### Finding the biaxial strain in the (110) plane that gives Cd2TeSe (P-4m2) a wanted mean nearest-neighbour distance

Using Stillinger-Weber in LAMMPS, the mean nearest-neighbour distance of Cd2TeSe (P-4m2) is calculated at several values of the biaxial strain in the (110) plane until it comes to 2.671 Å, within 0.002 Å. The available settings are -3.6, -2.4, -1.2 and 0 %. Runs at other values are not possible.

We start at −3.6 % and obtain 2.651 Å.

So far the result is too low. From physics we know that stretching a crystal usually moves its atoms apart. Following that, the next run is at −1.2 %, which gives 2.672 Å. This is within the tolerance, so the search stops here.